# Matching a required effective hole mass within crystals that contain lead

This section searches 8 crystals that contain lead for an effective hole mass of 0.47 mₑ ± 0.07 mₑ. Calculations use PBEsol in VASP, one candidate at a time. Earlier calculations give the following minimum direct gap for each candidate.

```
candidate,structure,minimum direct gap (eV)
KPbBr3,Pnma,3.303
CaSnPbCl6,P312,2.809
MgSnPb3S5,I4mm,0.382
WGePbO6,P2,3.675
Si4GePbN8,Pm,1.643
Ge4PbTe2Se3,R3m,0.309
CdPbS2,R-3m,1.046
Sr2HfPbO6,P4/m,1.792
```

Trend used for selection, valid for crystals that contain lead: a larger minimum direct gap usually goes with a larger effective hole mass, according to earlier results. Candidate 1: Sr2HfPbO6, result 1.15 mₑ. The result exceeds the target. The next choice, CdPbS2, has a smaller minimum direct gap of 1.046 eV and gives 0.48 mₑ. Search complete: this crystal meets 0.47 mₑ.